The goal is to find which of 10 crystals of three elements has a minimum direct gap of 5.7 eV, within 0.2 eV. The minimum direct gap is calculated with TASK in GPAW, one candidate at a time. Before these calculations, all structures were relaxed with PBEsol.

The mean atomic mass is already known for every candidate. It is listed in the table below.

```
candidate  structure  mean atomic mass (u)
TiPb2O4       I4/mmm                  75.2
CaMg2As2       P-3m1                  47.7
BaTiO3          P4mm                  46.6
SrZn2P2        P-3m1                  56.1
AlGaO3           R3m                  28.9
Al3SbP2        I-4m2                  44.1
ScH3O3        P6_3/m                  13.7
ZrHfO4         P-4m2                  55.6
AlGa5P6         P3m1                  46.8
Cd2TeSe         P3m1                 107.8
```

We use a trend to guide the search. For crystals of three elements, earlier results link a higher mean atomic mass to a smaller minimum direct gap in most cases.

The first crystal to be calculated is AlGa5P6. It gives 2.4 eV. Since the value is too low, the search moves to a lower mean atomic mass. The next candidate is ScH3O3, with 13.7 u. It gives 5.6 eV. This crystal meets the target. No further candidates need to be checked.